The task is to find, among 12 crystals of space group P4/mbm, one with an elastic constant C11 of 130.3 GPa, to within 10.0 GPa. Each candidate is calculated separately with PET-OMat-S in UPET.

Values of the formation energy for all candidates, known from earlier calculations, are given here.

```
candidate	formation energy (eV/atom)
Hf3Ga2	-0.442
Ti2PtSi2	-0.900
Lu2Pd2Sn	-0.942
Ti2CrB2	-0.660
Li3Ge2	-0.274
Ge2Sn3	0.163
Ti2RuSi2	-0.798
Y2TiGe2	-0.732
Lu2AgGe2	-0.659
Pr2SnPb2	-0.521
Sc2Al2Sn	-0.432
Ti2IrSi2	-0.915
```

For crystals of space group P4/mbm, previous results suggest a simple guide: where the formation energy is higher, the elastic constant C11 is mostly lower. The candidates are picked with this in mind.

1. First calculated is Ti2PtSi2, and the result is 300.6 GPa.
2. The value is too high. A higher formation energy should help, so Pr2SnPb2 (-0.521 eV/atom) is next. Its result is 56.0 GPa.
3. A straight line through the last two results puts the target at a formation energy of about -0.636 eV/atom. Of the candidates left, Lu2AgGe2 comes nearest (-0.659 eV/atom), and it gives 132.2 GPa.

With this result the search is complete, and this is the crystal that was looked for.